This section finds the share of Ni replaced by Cu at which AlNi (CsCl type) has a volume per atom of 13.49 Å³, within 0.07 Å³. The runs use PBE in GPAW 26.7.0. Values can be obtained at 0, 25, 50, 75 and 100 %, but not in between.

The first run, at 75 %, gives 13.00 Å³.

This is too low. One run does not show which way to go. So a second run is made at 100 %. It gives 13.47 Å³.

That is within the tolerance, so no further run is needed.